## Search over pressure for a chosen Poisson's ratio of CuI (zinc blende)

Goal: a Poisson's ratio of 0.3662 for CuI (zinc blende), within 0.0010, by adjusting the pressure. All runs use LDA in VASP 6.6.1. The available settings are 0, 0.5, 1 and 2 GPa. I cannot run the calculation at any other value.

Starting at 0 GPa, I get 0.3526. Because the first run, at the end of the range, gave a value that was too low, I could only move in one direction. I chose 1 GPa and obtained 0.3656. The search is complete after two runs, as the result falls within the tolerance.